The question is which of 11 crystals that contain antimony has a volume per atom of 30.9 Å³, within 0.7 Å³. I calculate the volume per atom with PBEsol in the unnamed code, one candidate at a time. For each candidate I already have the mean atomic mass:

| candidate | structure | mean atomic mass (u) |
|---|---|---|
| Ba2SbPO6 | Fm-3m | 52.34 |
| Ge2BiSbTe5 | Cm | 123.78 |
| Ba2TaSbO6 | P4/mmm | 67.34 |
| AlGa3Sb2N2 | Cm | 63.46 |
| NaCo4Sb12 | Im-3 | 101.17 |
| ZnInSb | P4/nmm | 100.65 |
| MnCrSb2 | Pnnm | 87.61 |
| CaCuSb | P6_3/mmc | 75.13 |
| LaIn2SbO6 | R32 | 58.63 |
| Al7Sb6As | R3m | 71.03 |
| In2AuSb3 | Cc | 131.98 |

My choice follows a trend from earlier results for crystals that contain antimony: a higher mean atomic mass mostly means a larger volume per atom.

I began with NaCo4Sb12. Its volume per atom comes out as 21.8 Å³. The value lies below the target, which points to a higher mean atomic mass. The next candidate is In2AuSb3, with 131.98 u, and it yields 32.5 Å³. A straight line through the last two points gives a target mean atomic mass of roughly 127.37 u. Among those left, Ge2BiSbTe5 is closest at 123.78 u, and its result is 30.6 Å³. That matches the target of 30.9 Å³, and the search ends after three runs.